**Finding the biaxial strain in the (100) plane that gives Co2CuRu (Cm) a chosen in-plane stress**

The in-plane stress of Co2CuRu (Cm) is to be brought to 10.365 GPa, within 1.000 GPa, by choosing the biaxial strain in the (100) plane. PBE calculations in VASP 6.6.1 are used. Runs can be made at -3, -1.5, +1.5 and +3 % only.

The first run, at +1.5 %, gives 6.017 GPa. The result so far was too low. Since more stretching needs more tensile stress, the next run used +3 %. It gave 10.823 GPa. This is within the tolerance, and the search ended. Interpolating between the runs, exactly 10.365 GPa corresponds to about +2.86 %.